The target is a volume per atom of 8.160 Å³ for FeNiB (Ima2), within 0.020 Å³. The setting to vary is the pressure. Each run uses PBEsol in VASP 6.6.1. We can run the calculation at 0, 4, 8 and 16 GPa, and at no other setting.

At 0 GPa, the first run yields 8.626 Å³. The value so far is too high. We know that pressure lowers the volume per atom. The next setting is therefore 8 GPa. It gives 8.379 Å³. The linear estimate from the last two runs is about 15.1 GPa. We run the nearest setting, 16 GPa. The result is 8.169 Å³. This is within the tolerance. The search ends.